Problem: among 12 crystals that contain iron, find one with a Debye temperature within 8.00 K of 440.83 K. Method: MACE-MPA-0, in MACE, calculating one candidate after another.

For each candidate, the mean atomic mass is known in advance. It is listed here.

<table>
<tr><th>candidate</th><th>structure</th><th>mean atomic mass (u)</th></tr>
<tr><td>Ti2MnAl2FeCu2</td><td>P-4m2</td><td>48.45</td></tr>
<tr><td>FeNi2TeO6</td><td>R3</td><td>39.68</td></tr>
<tr><td>Fe6Ni2AsP3</td><td>Pm</td><td>51.69</td></tr>
<tr><td>MnFe5Co2NiPt</td><td>Pm</td><td>70.58</td></tr>
<tr><td>Fe3Ni2</td><td>Immm</td><td>56.98</td></tr>
<tr><td>BaY2FeO6</td><td>R-3</td><td>46.70</td></tr>
<tr><td>FeAuPt2</td><td>P4/mmm</td><td>160.74</td></tr>
<tr><td>Fe3Ni5Pt3Ir</td><td>Pmmm</td><td>103.20</td></tr>
<tr><td>Fe2Ni3Pt3</td><td>P-4m2</td><td>109.13</td></tr>
<tr><td>Mg2Fe3Co3C2</td><td>P-4m2</td><td>41.70</td></tr>
<tr><td>MnFe2Co2Ni7</td><td>P2/m</td><td>57.95</td></tr>
<tr><td>Fe5Pt2Os</td><td>Cmmm</td><td>107.45</td></tr>
</table>

Since earlier results for crystals that contain iron show the Debye temperature mostly falling as the mean atomic mass rises, we choose candidates with this in mind.

Our first choice is Fe3Ni2, which gives 417.37 K. Since the value is too low, we look for a lower mean atomic mass. Ti2MnAl2FeCu2, at 48.45 u, gives 443.52 K. The result fits the target of 440.83 K, so this is the crystal we wanted. In all, the search took two runs.